Selecting a crystal with a target mean nearest-neighbour distance from crystals of two elements

Among 15 crystals of two elements, the aim was to find one with a mean nearest-neighbour distance of 2.14 Å within 0.04 Å. The mean nearest-neighbour distance was calculated for one candidate at a time with revPBE+D3(BJ) in CP2K. For all candidates, the mean atomic mass had been determined previously. The values are listed below.

```
candidate           mean atomic mass (u)
InAg3 (Cu3Au type)                109.61
CaS (rock salt)                    36.07
ZnF2 (rutile)                      34.46
Na2O (Pn-3m)                       20.66
BN (zinc blende)                   12.41
CaSe (rock salt)                   59.52
InAs (zinc blende)                 94.87
InSe (P-6m2)                       96.90
CdTe (zinc blende)                120.00
As2S3 (C2/m)                       49.20
SnSe2 (CdI2 type)                  92.22
ZnF2 (fluorite)                    34.46
InSb (Pmmn)                       118.29
LiCl (rock salt)                   21.20
AlSb (zinc blende)                 74.37
```

The choice was guided by earlier results for crystals of two elements, in which a higher mean atomic mass mostly went with a larger mean nearest-neighbour distance.

Starting with LiCl, we obtained 2.50 Å. The result was too high, so a crystal with a lower mean atomic mass was chosen next: BN, with a mean atomic mass of 12.41 u. It gave 1.56 Å. Fitting a straight line to the last two points gave a mean atomic mass of roughly 17.83 u for the target. The candidate nearest to this, Na2O (20.66 u), gave 2.17 Å. This crystal met the requirement, and the search ended after three runs.